Here we search among 12 crystals of space group R3m for a crystal with a maximum zone-centre phonon frequency without LO shift of 569.2 cm⁻¹, give or take 10.0 cm⁻¹. Each candidate is calculated separately with MACE-MPA-0 in MACE 0.3.16. Earlier calculations have already provided the bulk modulus for every candidate, as shown in the table below.

```
candidate    bulk modulus (GPa)
B5As2P3                   168.5
CoNi3Cu4                  164.7
Ga2In2Sb3As                45.6
Cd4HgS5                    50.7
CoNi3Ag4                  123.2
TaSi7C8                   206.1
AlGa3Sb3As                 50.8
SrZrO2                     97.1
Ga2AsP                     74.5
SrTiNi2Sb2                 68.4
Al2SbAs                    60.5
Ga5As2P3                   75.7
```

Earlier work on crystals of space group R3m shows a trend that helps here, since a higher bulk modulus tends to come with a higher maximum zone-centre phonon frequency without LO shift. Following this trend, we can pick the next candidate more sensibly.

A first calculation for CoNi3Ag4 gives 245.6 cm⁻¹.

The result is too low. Following our rule, we turn to TaSi7C8, which has a higher bulk modulus of 206.1 GPa, and obtain 860.5 cm⁻¹.

A linear estimate from the last two results gives a bulk modulus of about 166.8 GPa. The closest remaining candidate is B5As2P3, at 168.5 GPa. The result is 575.0 cm⁻¹.

So this is the crystal we were looking for, with a result close enough to 569.2 cm⁻¹. The search took three runs.